**Adjusting the biaxial strain in the (0001) plane to reach a wanted density in Sc2Ni2SnS (R3m)**

The density of Sc2Ni2SnS (R3m) depends on the biaxial strain in the (0001) plane. We look for the biaxial strain in the (0001) plane at which it equals 5.717 g/cm³, within 0.020 g/cm³. All runs use PET-OMat-S in UPET 0.3.1. The allowed settings are -2, -1, 0, +1 and +2 %, and no others.

We begin at 0 %. The result is 5.636 g/cm³.

The value so far is too low. We know that stretching a crystal usually lowers its density. This tells us which side to search. The next setting is -1 %, and it gives 5.713 g/cm³. The result agrees with the target 5.717 g/cm³ within the tolerance. We stop after two runs.